## Searching among films that contain carbon for a chosen ionisation energy

Among 8 films that contain carbon, the aim is to find one with an ionisation energy of 5.66 eV, within 0.10 eV. The ionisation energy is calculated with HSE06@PBE in GPAW, one candidate at a time. The geometries used here come from an earlier relaxation with PBE. For each candidate, earlier calculations provide the band gap. They are summarised below.

| candidate | crystal structure | film | band gap (eV) |
|---|---|---|---|
| Cs2PdC2(11-20) | P-3m1 | 8.6 Å | 1.867 |
| BaMgC2O6(11-20) | R-3m | 10.2 Å | 5.831 |
| Na4ZrCO6(100) | C2 | 9.3 Å | 4.352 |
| SrHfCO(11-20) | R3m | 3.4 Å | 1.253 |
| SiSnC2(11-20) | R3m | 10.0 Å | 1.077 |
| SiC(110) | zinc blende | 15.5 Å, H-capped | 2.613 |
| HfSiC2(11-20) | P6_3mc | 8.3 Å | 1.833 |
| NaC(110) | I4_1/acd | 12.0 Å | 4.427 |

In films that contain carbon, the ionisation energy has mostly increased with the band gap in earlier results. The search relies on this tendency when choosing candidates.

The calculation begins with SiSnC2(11-20) and yields 5.49 eV. This result is too low. A crystal with a larger band gap is taken next. This is SrHfCO(11-20), with a band gap of 1.253 eV, and it gives 3.29 eV. The rule of thumb fails for SrHfCO(11-20), whose result lies further from the target. Other factors besides the band gap must play a role. The search proceeds. Since the result is too low, a candidate with a larger band gap is chosen. Na4ZrCO6(100) has a band gap of 4.352 eV and gives 5.63 eV. This is the crystal that was looked for. No further candidate needs to be examined.